# Finding the share of O replaced by S that sets the density of MgZnCdO3 (Cmc2_1)

The target is a density of 5.09 g/cm³ for MgZnCdO3 (Cmc2_1), with a tolerance of 0.07 g/cm³. The share of O replaced by S is varied, and each setting is calculated with SevenNet-l3i5 in SevenNet. Only the values 0, 16.7, 66.7, 83.3 and 100 % can be sampled in the calculations.

At 16.7 %, the first run gives 4.74 g/cm³. This is too low. One run does not show which way to go, so a second run is made at 0 %. It gives 5.06 g/cm³. The value is within the tolerance. No further runs are needed. The search took two runs.